Using r2SCAN in VASP 6.6.1, we search for the pressure at which the Drude plasma energy of YC2 (I4/mmm) equals 7.227 eV, give or take 0.020 eV. Calculations are available only at 0, 3, 6 and 12 GPa, so the answer has to be one of these settings.

At 0 GPa, the starting point, the result is 6.949 eV.
The first run used a setting at the end of the available range, and its result was too low. Only settings on one side therefore remain, and the next to try is 3 GPa, which gives 7.112 eV.
A linear estimate based on the last two results gives about 5.1 GPa. The closest setting available is 6 GPa, and there the result is 7.228 eV.
Since this is within the tolerance of the target value, the search is complete after three runs.